Which strain along [111] under uniaxial stress gives CdS (zinc blende) a volume per atom of 25.523 Å³? We accept any result within 0.010 Å³. To find out, we run r2SCAN calculations in VASP. Keep in mind that only a few settings are available. They are -1.5, -0.75, 0, +0.75 and +1.5 %.

At 0 %, the first calculation yields 25.456 Å³. The current value is too low. Here the physics helps, since stretching a crystal usually gives it more volume. The next setting is therefore +1.5 %. It gives 25.597 Å³. The last two runs define a straight line. That line hits the target near +0.71 %. We run at +0.75 %, the nearest setting, and obtain 25.527 Å³. This value lies within the tolerance. The search ends after three runs.